## Locating a chosen mean nearest-neighbour distance among crystals of three elements

Among 9 crystals of three elements, we look for one whose mean nearest-neighbour distance comes to 2.4699 Å, allowing 0.0200 Å. The mean nearest-neighbour distance is obtained with PBEsol in the unnamed plane-wave code, candidate by candidate.

The following table gives the mean atomic mass, known already, for all candidates.

| candidate | mean atomic mass (u) |
|---|---|
| GeSnPb2 (P3m1) | 151.44 |
| MnAlNi2 (P4/mmm) | 49.83 |
| Sn2Se3S (Fmm2) | 84.40 |
| SiCO4 (P2) | 17.35 |
| LaAlO3 (cubic perovskite) | 42.78 |
| Mg2NbO3 (P-3m1) | 31.59 |
| GeSn2C2 (Imm2) | 66.81 |
| Ge2Pb3C (Cm) | 129.81 |
| Cu2AgSb (P-6m2) | 89.18 |

For crystals of three elements, earlier results link a higher mean atomic mass to a larger mean nearest-neighbour distance in most cases. The choice of the next candidate follows this rule.

A first calculation, for GeSnPb2, yields a mean nearest-neighbour distance of 2.7613 Å.

With the last value too high, Ge2Pb3C is taken next, as its mean atomic mass (129.81 u) is lower. The calculation yields 2.4767 Å.

Here the target of 2.4699 Å is met, and the crystal in question has been found after two runs.